**Controlling the band gap of Mg6TeSeS4 (P3) by biaxial strain in the (0001) plane**

The question is at which biaxial strain in the (0001) plane the band gap of Mg6TeSeS4 (P3) reaches 2.454 eV, within 0.008 eV. Calculations with PBEsol in VASP answer it. Calculations are available only at -3.6, -2.4, -1.2 and 0 %, so the answer must be chosen from these settings.

At 0 %, the starting point, the result is 2.610 eV. A value above the target at the extreme first setting leaves only the settings on one side. Of these, -2.4 % comes next and yields 2.522 eV.

A straight line through the two latest results gives about -4.3 % for the target. The nearest available setting, -3.6 %, yields 2.449 eV. The result is within the tolerance, which ends the search after three runs.